# Screening films that contain aluminium for a target ionisation energy

Among 13 films that contain aluminium, one with an ionisation energy of 6.298 eV, within 0.100 eV, is sought. Calculations with revTPSS in VASP 6.6.1 are run one candidate at a time. The structures used here were relaxed with PBEsol before these calculations were made. Earlier calculations give the band gap of each candidate. The table lists these values.

| candidate | crystal structure | film | band gap (eV) |
|---|---|---|---|
| AlBP2(11-20) | R3m | 7.0 Å | 0.9 |
| Al2GaN3(010) | – | 14 Å, Al at the surface | 2.4 |
| AlGa2SbAs2(100) | Imm2 | 4.1 Å | 1.1 |
| LiAlO2(001) | P4_12_12 | 11.0 Å | 4.0 |
| Al2InAs2P(100) | I-4m2 | 4.1 Å | 1.6 |
| Al2AsP(11-20) | R3m | 9.9 Å | 0.8 |
| AlGaInSb3(11-20) | P3m1 | 8.9 Å | 0.7 |
| AlInTeC(11-20) | R3m | 7.7 Å | 1.1 |
| AlN(10-10) | wurtzite | 16.2 Å | 2.9 |
| Na3AlP2(001) | Ibam | 4.5 Å | 0.9 |
| TaAlO4(010) | C2/c | 15.0 Å | 3.2 |
| AlGaInAs3(11-20) | P3m1 | 8.2 Å | 1.1 |
| InAlN2(110) | P4/mmm | 8.8 Å | 0.6 |

For films that contain aluminium, earlier results link the band gap and the ionisation energy. A larger band gap mostly means a higher ionisation energy. The choice of candidates follows this rule.

First, AlGaInSb3(11-20) is calculated. The result is 4.697 eV.

This is under the target. Next is Al2GaN3(010), with a larger band gap of 2.4 eV. The result is 5.585 eV.

The last two results, on a straight line, put the target near 3.8 eV in band gap. The nearest remaining candidate, LiAlO2(001) (4.0 eV), gives 6.316 eV.

This crystal is the one we looked for. The search ends here.